We want a crystal with an electron affinity of 3.77 eV, within 0.10 eV, from a list of 11 films with (110) faces. Method: MS2, program: GPAW, one candidate per run. All geometries had been relaxed with PBE before this step. For a start, here is the band gap of each candidate from earlier calculations.

\begin{tabular}{lrrr}
\hline
candidate & crystal structure & film & band gap (eV) \\
\hline
PbTe(110) & rock salt & 11.6 Å & 0.4 \\
LiZnN(110) & half-Heusler & 10.4 Å & 0.5 \\
Ga2SbP(110) & Pmn2\_1 & 10.7 Å & 1.1 \\
AlP(110) & zinc blende & 9.7 Å & 1.4 \\
ZrSnSe4(110) & Imma & 8.2 Å & 0.6 \\
Cs2GeF6(110) & Fm-3m & 9.7 Å & 6.4 \\
AlAs(110) & zinc blende & 18.2 Å & 1.3 \\
GaP(110) & zinc blende & 15.6 Å & 1.4 \\
GaAs(110) & zinc blende & 4.1 Å & 1.7 \\
ZnS(110) & zinc blende & 9.6 Å & 2.7 \\
KCl(110) & CsCl type & 16.3 Å & 4.8 \\
\hline
\end{tabular}

Earlier results for films with (110) faces show that those with a larger band gap mostly have a smaller electron affinity, which helps pick the next candidate.

1. The first run is GaP(110), giving 4.18 eV.
2. Too high, so we chose ZnS(110), with a larger band gap of 2.7 eV. It gives 3.59 eV.
3. Linear estimate: a band gap of about 2.3 eV. The nearest remaining candidate is GaAs(110) at 1.7 eV, which gives 3.72 eV.

So this crystal is the one the search was after. Done after three runs.